## Progress report: pressure and the mean nearest-neighbour distance of Y2ScAlO6 (P-6m2)

My target is a mean nearest-neighbour distance of 1.984 Å for Y2ScAlO6 (P-6m2), with a tolerance of 0.001 Å. I vary the pressure and calculate each setting with MS2 in GPAW. My runs are restricted to 0, 3, 6 and 9 GPa.

My first calculation was at 0 GPa. The result is 2.014 Å.
The value so far was too high. Since pressure usually brings the atoms closer together, I moved to 6 GPa, on the side this points to, and obtained 1.994 Å.
From a straight line through the two most recent points, the target should be near 9.0 GPa. Running at 9 GPa, the closest available setting, gives 1.984 Å.
Since this is within the tolerance, no further runs were needed.